At which biaxial strain in the (010) plane does Si3Ge3N8 (Pm) have a band gap of 4.728 eV? Tolerance 0.020 eV. Runs use HSE06@PBE in GPAW. Relaxation was done separately, with PBEsol. Settings are limited to -0.8, 0, +0.8 and +1.6 %. Other values cannot be run.

Run 1, at 0 %, gives 4.848 eV. Value too high so far. Direction unknown, so tried +0.8 %. Got 4.724 eV. Target met. +0.8 % gives 4.724 eV. Total: two runs. Between the runs, 4.728 eV is reached at about +0.774 % by interpolation.